Problem: find a crystal among 10 films with (11-20) faces with an electron affinity of 4.11 eV, within 0.04 eV. Method: calculate the electron affinity with LDA in CP2K 2026.2, candidate by candidate. These calculations use structures that had already been relaxed with r2SCAN. From earlier calculations we know the band gap of each candidate. These values are collected below.

| candidate | crystal structure | film | band gap (eV) |
|---|---|---|---|
| Ga5Sb2As2P(11-20) | R3m | 8.2 Å | 0.86 |
| CdPbTeSe(11-20) | R3m | 8.5 Å | 0.93 |
| AlGa2In2P5(11-20) | R3m | 7.9 Å | 1.28 |
| GeC5(11-20) | P3m1 | 8.3 Å | 0.50 |
| ScTlS2(11-20) | P6_3/mmc | 7.5 Å | 1.72 |
| MnZnS2(11-20) | P3m1 | 5.8 Å | 0.64 |
| Mg3Se2S(11-20) | P3m1 | 6.2 Å | 2.51 |
| Al2O3(11-20) | R3m | 9.1 Å | 3.32 |
| Al3Ga2As5(11-20) | R3m | 8.0 Å | 1.11 |
| La2ZnNiO6(11-20) | R-3 | 5.5 Å | 0.22 |

Among films with (11-20) faces, a larger band gap mostly goes with a smaller electron affinity, according to earlier results. We use this to choose the next candidate. Our first choice is La2ZnNiO6(11-20), and its electron affinity is 6.04 eV. Too high. A larger band gap should help, so the next candidate is Mg3Se2S(11-20), with a band gap of 2.51 eV. It gives 3.51 eV. From a straight line through the two latest results, we expect the target near a band gap of 1.97 eV. The nearest remaining candidate is ScTlS2(11-20), with 1.72 eV, which gives 3.29 eV. With ScTlS2(11-20), the value moved away from the target instead of towards it. This shows that the band gap does not settle the matter alone, and the search continues. To bring the value up, we pick a crystal whose band gap is smaller: MnZnS2(11-20), at 0.64 eV. The result is 4.40 eV. The linear estimate from the last two results is a band gap of about 0.92 eV. Of the crystals left, CdPbTeSe(11-20), at 0.93 eV, is nearest, and it gives 4.12 eV. This is the crystal we were looking for, so the search ends here.